Our aim was to identify, among 10 crystals that contain phosphorus, a crystal with a minimum direct gap of 1.51 eV to within 0.08 eV. Each candidate's minimum direct gap was calculated in turn with r2SCAN+D3(BJ)-ATM in the unnamed code.

The mean nearest-neighbour distance of each candidate is known from earlier calculations and is listed in the table below.

| candidate | mean nearest-neighbour distance (Å) |
|---|---|
| In4SbP3 (P-43m) | 2.5998 |
| Ga3As2P (Imm2) | 2.3845 |
| AlBPN (P-6m2) | 1.8187 |
| In5As4P (I-4) | 2.5945 |
| InP (zinc blende) | 2.5484 |
| CsCd4P3 (R-3m) | 2.7218 |
| GaIn4P5 (R3m) | 2.4861 |
| B6PN5 (Cm) | 1.5958 |
| Ga3Sb2P (Imm2) | 2.4546 |
| Al3AsP2 (P3m1) | 2.3767 |

Among crystals that contain phosphorus, a larger mean nearest-neighbour distance has generally gone together with a smaller minimum direct gap in earlier results, so the search was steered accordingly.

1. For InP, the first candidate, the minimum direct gap turned out to be 1.09 eV.
2. As that fell short of the target, Al3AsP2 followed, a crystal with a smaller mean nearest-neighbour distance (2.3767 Å), and it gave 2.92 eV.
3. Drawing a straight line through the two most recent results points to a mean nearest-neighbour distance of roughly 2.5090 Å. Among the candidates left, GaIn4P5 lies closest, at 2.4861 Å, and its calculation returned 0.92 eV.
4. A linear estimate from the latest two points places the target at a mean nearest-neighbour distance of about 2.4538 Å, and Ga3Sb2P, whose mean nearest-neighbour distance of 2.4546 Å is closest among those left, gave 0.57 eV.
5. Contrary to the trend we had relied on, Ga3Sb2P moved the result away from the target, which tells us that more than the mean nearest-neighbour distance is at work. We went on with the search. With the value below the target, we moved to Ga3As2P, whose mean nearest-neighbour distance of 2.3845 Å is smaller, and found 1.47 eV.

This is the crystal that was sought, so the search ended here after five runs.